Which of 13 crystals of space group C2/m has a density of 5.433 g/cm³, within 0.400 g/cm³? The density is calculated with PET-OMat-S in UPET 0.3.1 for one candidate at a time.

The table lists the mean atomic mass of each candidate, known beforehand.

```
candidate  mean atomic mass (u)
Ta2Nb3As5                   102
Nb2CN                        53
Na2CoPbO4                    47
Ti3Se4                       66
Hf6TaC7                      95
CoNi2Ru                      69
SiO2                         20
Ni3Pt2                      113
Al2CuRh                      55
MgV2O6                       25
YAlGa2N4                     39
Fe6Ru                        62
VZn2AsO7                     34
```

Among crystals of space group C2/m, a higher mean atomic mass mostly goes with a higher density, according to earlier results. The search uses this.

Fe6Ru is calculated first: 8.624 g/cm³. Too high. Next is VZn2AsO7, with the lower mean atomic mass of 34 u, giving 4.444 g/cm³. By a linear estimate from the last two results, the target lies at about 41 u in mean atomic mass. Next is YAlGa2N4 (39 u): 5.810 g/cm³. This crystal satisfies the search for 5.433 g/cm³. Total: three runs.